The question here is what share of Li replaced by Na brings the volume per atom of Li2Se (antifluorite) to 18.6 Å³, to within 0.4 Å³. Calculations with PBEsol in VASP answer it. The runs are limited to the following settings: 0, 12.5, 50, 87.5 and 100 %.

At 100 % the result is 26.0 Å³. The value from the first run is too high, and that run used the end setting of the range. So the only settings worth trying are on the opposite side. With 87.5 % the result is 25.0 Å³. The last two runs, joined by a straight line, hit the target at roughly 8 %. 12.5 % is the nearest setting I can use, and it gives 18.7 Å³. Good enough. The search ends here, after three runs in total.